# Screening crystals that contain bromine for a given value of effective hole mass

The task is to find, among 9 crystals that contain bromine, a crystal whose effective hole mass lies within 0.050 mₑ of 1.509 mₑ. Candidates are calculated one after the other with SCAN in VASP 6.6.1. Earlier calculations provide the minimum direct gap for every candidate, as listed in the table.

```
candidate,structure,minimum direct gap (eV)
Ag2PtI3Br,Amm2,0.80
CsPbBr3,Pnma,3.28
Na4Br3Cl,Pm-3m,5.24
CsCaBr3,cubic perovskite,5.42
Cs2AgBiBr6,Fm-3m,2.51
CsPbBr3,cubic perovskite,1.90
RbPbBr3,Pnma,3.22
KPbBr3,Pnma,3.69
CsPbI2Br,P4/mmm,1.58
```

The search is guided by earlier results for crystals that contain bromine, in which those with a larger minimum direct gap mostly also have a larger effective hole mass.

1. The search starts with KPbBr3, which gives an effective hole mass of 1.849 mₑ.
2. The result is too high. Turning to a smaller minimum direct gap, the next candidate is Cs2AgBiBr6 (2.51 eV), which gives 0.364 mₑ.
3. A straight line through the last two results puts the target at a minimum direct gap of about 3.42 eV. Of the candidates left, CsPbBr3 (Pnma) comes nearest (3.28 eV), and it gives 1.511 mₑ.

This is the crystal sought, since its result meets the target of 1.509 mₑ.